Using MACE with MACE-MPA-0, we search for the biaxial strain in the (001) plane at which Al3Ga3AsN5 (Cm) has a density of 4.76 g/cm³, to within 0.01 g/cm³. Runs can be done at -1, 0, +1 and +2 %, but not at any setting in between or beyond.

A first calculation at 0 % yields 4.70 g/cm³. The current result is too low. Given that stretching a crystal usually lowers its density, the setting −1 % is the sensible next step, and it yields 4.76 g/cm³. This lies within the tolerance, and we stop here after two runs.